### Finding the biaxial strain in the (100) plane that gives SiO2 (rutile) a chosen mean nearest-neighbour distance

Calculations with BKS in LAMMPS are used to find at which biaxial strain in the (100) plane the mean nearest-neighbour distance of SiO2 (rutile) equals 1.746 Å, within 0.002 Å. Calculations are available only at -1.6, -0.8, 0, +0.8 and +1.6 %.

The calculation at +1.6 %, the first in the series, gives 1.771 Å. The value found up to this point is too high. Stretching a crystal usually moves its atoms apart, so the search moves to +0.8 %, where the result is 1.763 Å.

A straight line through the last two runs reaches the target at about -0.90 %. The nearest available setting is -0.8 %, which gives 1.746 Å. That is close enough to the target of 1.746 Å, and the search stops here.